### Choice of biaxial strain in the (0001) plane for a target density in GeBi2Te4 (R-3m)

At what biaxial strain in the (0001) plane does GeBi2Te4 (R-3m) have a density of 7.206 g/cm³, to within 0.010 g/cm³? I find out with calculations in the unnamed plane-wave code, using rVV10. I can only run calculations at the following settings: -3, -2, -1 and 0 %.

The run at 0 % comes first and gives 7.002 g/cm³.

So far the result is too low. It is known that stretching a crystal usually lowers its density. This points me to -1 %, and that run gives 7.060 g/cm³.

Drawing a straight line through the two latest results, I expect the target at roughly -3.5 %. The nearest setting I can use is -3 %. It gives 7.202 g/cm³.

This is within the tolerance, so I stop here.